Runs with PET-MAD-S 1.6 in UPET 0.3.1 are used to locate the pressure at which the lattice parameter b of CaSn2PbO6 (Pmm2) equals 8.0355 Å, within 0.0090 Å. Settings that can be run are limited to 0, 3, 6 and 12 GPa.

The first calculation, at 0 GPa, yields 8.1065 Å. The value is too high. Pressure usually shortens the lattice parameters, so the search moves to 6 GPa, which gives 8.0092 Å. The last two runs, joined by a straight line, put the target near 4.4 GPa. At 3 GPa, the nearest setting, the result is 8.0557 Å. Between 3 GPa and 6 GPa there is no further setting, and the target 8.0355 Å lies between their results without either being within tolerance. Nearest result: 8.0557 Å, from 3 GPa. Estimated crossing by straight line: about 4.3 GPa.